To find which of 10 crystals that contain bismuth reached a minimum direct gap of 0.938 eV, within 0.090 eV, candidates were calculated singly with PBE in GPAW 26.7.0. For each candidate, the mean nearest-neighbour distance was known from previous calculations. These values are collected in the following table.

| candidate | mean nearest-neighbour distance (Å) |
|---|---|
| ScAlBi2O6 (R3) | 2.03 |
| Tl3BiF6 (Fm-3m) | 2.55 |
| Bi2SO2 (P-3m1) | 2.48 |
| Ca2TaBiO6 (I4/m) | 2.13 |
| BaCaYBiO6 (F-43m) | 2.29 |
| Li3Bi2PS6 (P-3m1) | 2.67 |
| Sc3BiO6 (R3) | 2.11 |
| Bi2Se3 (Pnma) | 2.80 |
| LaScBi2O6 (R3) | 2.20 |
| Li2ScBiS4 (C2/m) | 2.64 |

Previous calculations on crystals that contain bismuth had shown a tendency for the minimum direct gap to be smaller when the mean nearest-neighbour distance was larger. That tendency guided which candidate came next.

1. The search began with Tl3BiF6, which gave 2.630 eV.
2. That was too high, so the next candidate had a larger mean nearest-neighbour distance: Bi2Se3, with 2.80 Å. It gave 0.949 eV.

The match was close enough to 0.938 eV, and the search among the crystals ended with this one.